Here we search for the biaxial strain in the (100) plane that brings the maximum zone-centre phonon frequency without LO shift of TiO2 (I4_1/amd) to 636.9 cm⁻¹ within 3.0 cm⁻¹, using PBEsol in the unnamed plane-wave code. We can only run the calculation at the following settings: -3, -2, -1 and 0 %.

Our first calculation is at -2 %. It gives 660.4 cm⁻¹.

We are above the target and need a second point to find the direction. At -1 % the result is 638.0 cm⁻¹.

That is within the tolerance, and the search ends here.